A survey of crystals that contain tungsten for a target density

To identify, among 12 crystals that contain tungsten, a crystal with a density of 6.0 g/cm³ to within 0.4 g/cm³, MACE-MPA-0 calculations in MACE are carried out for one candidate after another.

The candidates, together with their mean atomic mass, already known, are set out below.

| candidate | structure | mean atomic mass (u) |
|---|---|---|
| TiW2 | cubic Laves | 138.5 |
| Pt2W | Immm | 191.3 |
| TaNb2W3C5 | Cm | 88.9 |
| Zr4WSi5 | R-3m | 68.9 |
| GaW3 | Pm-3n | 155.3 |
| WMoSi3Ge | Amm2 | 72.8 |
| Ti3W | Fm-3m | 81.9 |
| WMoAs2P2 | Cm | 81.9 |
| Fe7W | Im-3m | 71.8 |
| ReWO6 | P4/mbm | 58.3 |
| Ca2NiWO6 | I4/m | 41.9 |
| TaNbW2C2N2 | Pmm2 | 86.7 |

Among crystals that contain tungsten, a higher mean atomic mass has generally gone together with a higher density in earlier results. The search makes use of this.

First in line is Pt2W, with a calculated density of 20.6 g/cm³.

Being too high, the result points towards a lower mean atomic mass. The choice falls on Ca2NiWO6 (41.9 u), which gives 5.7 g/cm³.

This is the crystal that was looked for, and no further candidates need be examined.